The question is at which pressure the volume per atom of CdF2 (fluorite) reaches 12.53 Å³, within 0.02 Å³. I answered it with calculations using LDA in CP2K. The available runs are at 0, 1.5, 3 and 4.5 GPa, and computing at any other setting was not possible.

The first run, at 4.5 GPa, gives 12.27 Å³. Given that pressure lowers the volume per atom and that the result is too low, 3 GPa is next. That run returned 12.40 Å³.

Drawing a straight line through the last two points puts the target near 1.5 GPa. At 1.5 GPa, the closest setting available, the result is 12.54 Å³. That matches 12.53 Å³ within tolerance, so the search is done.